Goal: find which of 12 crystals that contain germanium has a maximum zone-centre phonon frequency without LO shift of 162.51 cm⁻¹, within 10.00 cm⁻¹. Candidates are calculated one at a time with PET-OMat-S in UPET 0.3.1. Known volume per atom of the candidates, from earlier calculations:

<table>
<tr><th>candidate</th><th>structure</th><th>volume per atom (Å³)</th></tr>
<tr><td>AuGe2SbTe5</td><td>P3m1</td><td>28.127</td></tr>
<tr><td>VMoGe4</td><td>Pmc2_1</td><td>15.805</td></tr>
<tr><td>Si3Ge6SnPb2</td><td>P31m</td><td>26.806</td></tr>
<tr><td>SiGe11</td><td>Cm</td><td>23.603</td></tr>
<tr><td>SiGe5P8</td><td>Pm</td><td>23.253</td></tr>
<tr><td>ZrGeO4</td><td>Pmn2_1</td><td>11.423</td></tr>
<tr><td>V2GeTe4</td><td>I-4m2</td><td>26.281</td></tr>
<tr><td>Ge2Sn3C</td><td>Imm2</td><td>24.606</td></tr>
<tr><td>MnPtGe</td><td>P6_3/mmc</td><td>15.388</td></tr>
<tr><td>TaMoSi3Ge</td><td>Amm2</td><td>14.573</td></tr>
<tr><td>ZrTi2Si2Ge</td><td>Cmmm</td><td>16.400</td></tr>
<tr><td>Na2CoGeO4</td><td>P-3m1</td><td>12.861</td></tr>
</table>

In earlier results for crystals that contain germanium, the maximum zone-centre phonon frequency without LO shift is mostly lower where the volume per atom is larger. This is used to pick candidates.

We start with Si3Ge6SnPb2. Its maximum zone-centre phonon frequency without LO shift comes out as 328.52 cm⁻¹.

Above target. The next candidate, AuGe2SbTe5, has a larger volume per atom of 28.127 Å³ and gives 164.93 cm⁻¹.

The target of 162.51 cm⁻¹ is met, and the search ends with this crystal.